At which biaxial strain in the (001) plane does the Fermi velocity of HfN (rock salt) come to 11.187 ×10⁵ m/s, within 0.030 ×10⁵ m/s? We answer this with optB88-vdW calculations in CP2K. The workflow supports runs at -2.4, -1.2, 0, +1.2 and +2.4 % and at no other settings.

The starting point is 0 %, with a result of 11.084 ×10⁵ m/s. Too low so far. Since one run gives no direction, we add a run at +2.4 % and get 10.617 ×10⁵ m/s. We moved away from the target with that step, so we turn around and try -1.2 %. The result there is 11.175 ×10⁵ m/s. This meets the target of 11.187 ×10⁵ m/s within the tolerance, so no further runs are needed.